To find where the maximum zone-centre phonon frequency without LO shift of Sn3Se2S (P-3m1) comes to 222.7 cm⁻¹, within 0.9 cm⁻¹, we vary the pressure and calculate each setting with vdW-DF-C09 in SIESTA. We can compute the crystal only at 0, 1.5, 3 and 4.5 GPa.

A first calculation at 0 GPa yields 204.5 cm⁻¹. No setting lies past the first one, and that first run gives a value that is too low. The search therefore turns to the remaining side and tries 3 GPa, which produces 214.2 cm⁻¹.

Drawing a straight line through the two latest points puts the target near 5.6 GPa. At 4.5 GPa, the nearest setting we can use, the value is 223.0 cm⁻¹. That is within the tolerance, so the search stops here.